# Finding a crystal with the wanted density of states near the Fermi level among crystals of the NiAs type

Which of these 8 crystals of the NiAs type reaches a density of states near the Fermi level of 0.12 states/eV per atom, within 0.02 states/eV per atom? We find out by running r2SCAN+rVV10 in VASP on one candidate after another. The structures used here had already been relaxed with r2SCAN. Here are the candidates with their known mean atomic mass:

| candidate | mean atomic mass (u) |
|---|---|
| AlP | 28.98 |
| CoAs | 66.93 |
| PdTe | 117.01 |
| NiSe | 68.83 |
| NiAs | 66.81 |
| IrAs | 133.57 |
| RhB | 56.86 |
| SiC | 20.05 |

Earlier results for crystals of the NiAs type show that those with a higher mean atomic mass mostly have a higher density of states near the Fermi level. We use this to guide the choice. The first candidate, CoAs, comes out at 0.59 states/eV per atom. Above the target, so we choose SiC, whose mean atomic mass of 20.05 u is lower, and obtain 0.08 states/eV per atom. Drawing a straight line through the two latest results, we expect the target near a mean atomic mass of 23.73 u. We take AlP (28.98 u) and get 0.12 states/eV per atom. That matches 0.12 states/eV per atom within the tolerance, so this crystal is our answer.